It was to be found at which biaxial strain in the (001) plane the volume per atom of Sc3AlN4 (I4/mmm) comes to 10.39 Å³, within 0.01 Å³. For this, calculations were run with PBEsol in Quantum ESPRESSO. Calculations are restricted to the settings -1, -0.5, 0, +0.5 and +1 %, and no others can be run.

A first run was made at 0 % and gave 10.54 Å³. It is known that stretching a crystal usually gives it more volume. With the current value too high, the search was therefore moved to −0.5 %, where 10.47 Å³ was found. By a linear estimate through the last two runs, about −1.07 % would be needed. At −1 %, the nearest setting available, 10.39 Å³ was obtained. With this result the target of 10.39 Å³ is reached within the tolerance, and the search was ended after three runs.